The aim is to find the biaxial strain in the (111) plane at which the mean nearest-neighbour distance of LuAu (CsCl type) reaches 2.98 Å, to within 0.01 Å. Calculations with SCAN in GPAW 26.7.0 are used for this. The available settings are limited to -3, -2, -1 and 0 %.

First run: 2.93 Å at −3 %.

Current value: too low. As stretching a crystal usually moves its atoms apart, the search turns to −1 %, which returns 2.98 Å.

The result is close enough to the target, and no further runs are needed.